Mean nearest-neighbour distance of C (diamond) tuned by biaxial strain in the (001) plane

Task: find the biaxial strain in the (001) plane at which the mean nearest-neighbour distance of C (diamond) reached 1.539 Å, within 0.002 Å. Calculations were run with PBE+D3(BJ) in CP2K. The runs were limited to -2.4, -1.2, 0, +1.2 and +2.4 %. No other settings were possible.

The first run, at -1.2 %, gave 1.532 Å. Result too low. Because stretching a crystal usually moves its atoms apart, the search moved to 0 %, which returned 1.543 Å. The search ended without a match. The target, 1.539 Å, lay between the results for -1.2 % and 0 %, two neighbouring settings, yet both missed it by more than the tolerance. 0 % came closest at 1.543 Å. Linear interpolation put the target at roughly -0.4 %.